### Search among crystals of space group P3m1 for a target elastic constant C12

Task: find which of 10 crystals of space group P3m1 has an elastic constant C12 of 137.8 GPa, within 4.0 GPa. The elastic constant C12 is calculated for one candidate at a time with SevenNet-0 in SevenNet.

Earlier calculations give the following values of volume per atom for the candidates.

\begin{tabular}{lr}
\hline
candidate & volume per atom (Å³) \\
\hline
AlBAsN & 12.611 \\
ZrSi3C4 & 11.814 \\
HgCdSe2 & 30.464 \\
AlIn3C2O2 & 15.783 \\
Zn2Be2SeS3 & 18.164 \\
NbSi5C6 & 11.079 \\
AuBS2 & 15.959 \\
KTlSnF6 & 17.457 \\
Fe8W3Mo & 12.162 \\
Be7HgTe2S6 & 17.741 \\
\hline
\end{tabular}

Earlier results for crystals of space group P3m1 show that those with a larger volume per atom mostly have a lower elastic constant C12. This guides the choice of candidates.

The search begins with ZrSi3C4, for which the result is 130.1 GPa. Below target. The next candidate, NbSi5C6, has a smaller volume per atom of 11.079 Å³ and returns 137.1 GPa. This is the crystal that was looked for, and the search ends.